Target effective hole mass: a search over crystals of space group R3m

Among 14 crystals of space group R3m, which reaches an effective hole mass of 0.814 mₑ to within 0.030 mₑ? Calculations with VASP at the mBJ level, one crystal at a time, decide it. The geometries come from an earlier r2SCAN relaxation.

From earlier calculations, the candidates have the following band gaps:

```
candidate    band gap (eV)
Al3B2P5                1.7
Mg4CdS5                3.6
Mg2ZnCd2Te5            2.1
InAlSb2                1.0
SiC                    2.9
Zn2HgS3                1.9
NaGeI3                 1.4
Be4CdS5                2.7
Na3SbSeS3              2.6
CdZnS2                 2.9
RbGeI3                 1.1
Al4As3P                2.1
Zn3HgSeS3              2.2
KGeI3                  1.3
```

For crystals of space group R3m, earlier results mostly pair a larger band gap with a larger effective hole mass, and this guides the search. The search begins with InAlSb2, at 0.153 mₑ. Below the target, hence Be4CdS5 next, whose band gap of 2.7 eV is larger. Result: 0.841 mₑ. The result is within tolerance, so this is the crystal sought, and the search ends after two runs.